At which biaxial strain in the (0001) plane does the mean nearest-neighbour distance of GaP (wurtzite) reach 2.360 Å, within 0.002 Å? Calculations with LDA in SIESTA answer this. Only the values -1.5, -0.75, 0, +0.75 and +1.5 % can be sampled in the calculations.

A first run at 0 % yields 2.344 Å. The value so far is too low. We know that stretching a crystal usually moves its atoms apart. The next run therefore used +0.75 %. It gave 2.356 Å. The last change helped but fell short. At +1.5 %, further along, the result is 2.360 Å. This value is close enough to the target. The search is complete after three runs.

Below is the full list of runs, in the order in which they were made.

| strain (%) | mean nearest-neighbour distance (Å) |
|---|---|
| 0 | 2.344 |
| 0.75 | 2.356 |
| 1.5 | 2.360 |